**Adjustment of biaxial strain in the (0001) plane to reach the required volume per atom of Zn2SeS (P3m1)**

The task is to determine the biaxial strain in the (0001) plane that brings the volume per atom of Zn2SeS (P3m1) to 20.383 Å³ within 0.050 Å³. All runs use Stillinger-Weber in LAMMPS. The accessible settings are limited to -4.5, -3, -1.5 and 0 %.

Starting at 0 %, the calculation gives 21.425 Å³. The current value is too high. Since stretching a crystal usually gives it more volume, the next run uses −3 %. It gives 20.681 Å³. A straight line through the last two runs reaches the target at about −4.2 %. The nearest available setting is −4.5 %, which gives 20.357 Å³. The target of 20.383 Å³ is met within tolerance, and the search stops here.